Using UPET 0.3.1 with PET-OMAD-S, I searched for the share of In replaced by Al at which the mean nearest-neighbour distance of GaIn3Te4 (I-42m) comes to 2.806 Å, within 0.004 Å. Calculations were possible at 0, 33.3, 66.7 and 100 %, and at no other settings.

First run at 33.3 %: 2.863 Å. The value is above the target, but one run says nothing about the slope. A second run at 0 % gives 2.880 Å. Wrong direction. Going to the other side, at 66.7 %, gives 2.815 Å. The value is closer but not there yet, so 100 % is next. It gives 2.805 Å. That is within the tolerance, so the search stops here. An interpolation between runs puts exactly 2.806 Å at about 96.7 %.